Among 13 crystals of space group P4/mmm, we searched for one with a maximum zone-centre phonon frequency without LO shift of 101.5 cm⁻¹, within 20.0 cm⁻¹, calculating the maximum zone-centre phonon frequency without LO shift with PET-MAD-S 1.6 in UPET for one candidate at a time.

The following table lists the candidates together with their volume per atom, taken from earlier calculations.

| candidate | volume per atom (Å³) |
|---|---|
| CdPbI4 | 38.58 |
| RbMg2TlF6 | 13.43 |
| MgZn3Bi2S | 25.49 |
| CuAgCl2 | 19.11 |
| TaNbRu6 | 14.56 |
| LaCd2Ru2B | 18.19 |
| IrWO6 | 13.44 |
| Cs2HgGeBr6 | 34.61 |
| InPb2SbO6 | 13.80 |
| Ti2CN | 9.88 |
| KAgBr2 | 26.70 |
| GaInS2 | 20.19 |
| CaMgS2 | 20.59 |

The selection relied on a trend observed earlier for crystals of space group P4/mmm: where the volume per atom was larger, the maximum zone-centre phonon frequency without LO shift was mostly lower.

The search started with CuAgCl2 and obtained 229.9 cm⁻¹. This result was too high, so a crystal with a larger volume per atom was taken next: CaMgS2, with 20.59 Å³, gave 324.2 cm⁻¹. The calculation for CaMgS2 departed from the rule of thumb and moved the result away from the target, showing that more than the volume per atom mattered. We continued the search. To lower the result, we selected KAgBr2, whose volume per atom of 26.70 Å³ was larger, and obtained 174.9 cm⁻¹. Since the value exceeded the target, the next candidate was chosen with a larger volume per atom. The calculation for Cs2HgGeBr6 (34.61 Å³) yielded 162.2 cm⁻¹. The value lay above the target, and the search moved to a larger volume per atom. The candidate CdPbI4, with a volume per atom of 38.58 Å³, gave 107.2 cm⁻¹. This crystal was accordingly the one sought, and no further candidates were examined after five runs.